At what strain along [100] under uniaxial stress is the volume per atom of HfNbO4 (P-4m2) equal to 10.482 Å³, within 0.008 Å³? PBEsol calculations in VASP give the answer. Calculations can be done at -4.5, -3, -1.5 and 0 % and at no other setting.

At -4.5 % the result is 10.375 Å³. The current value is too low. It is known that stretching a crystal usually gives it more volume. This points to -1.5 %, and the run there gives 10.482 Å³. Close enough to the target. Search finished after two runs.